The mean nearest-neighbour distance of Ba2TiPbO6 (Pmm2) should come to 2.1362 Å, give or take 0.0010 Å. We vary the strain along [100] under uniaxial stress and compute the mean nearest-neighbour distance with PET-OMAD-S in UPET. The search is limited to -3.6, -2.4, -1.2 and 0 %. Runs at other settings are not possible.

Starting at -3.6 % yields 2.1191 Å. So far the result is too low. We know that stretching a crystal usually moves its atoms apart. This points to -1.2 %, which gives 2.1357 Å. That is close enough to 2.1362 Å. The search stops after two runs.